Tuning the volume per atom of NaIO4 (I4_1/a) through the pressure

It is to be determined at which pressure a volume per atom of 13.811 Å³ ± 0.200 Å³ is obtained for NaIO4 (I4_1/a). PBE calculations are run in VASP for this. No settings other than 0, 3, 6 and 12 GPa are accessible for the runs.

A starting run at 0 GPa yields 15.013 Å³.

Because pressure lowers the volume per atom, a value that is too high indicates on which side the next setting should lie. The setting 6 GPa was taken and yielded 12.910 Å³.

A straight line through the last two runs reaches the target at about 3.4 GPa. The nearest available setting, 3 GPa, gives 13.714 Å³.

Since the tolerance is satisfied, the search stops at this point, after three runs.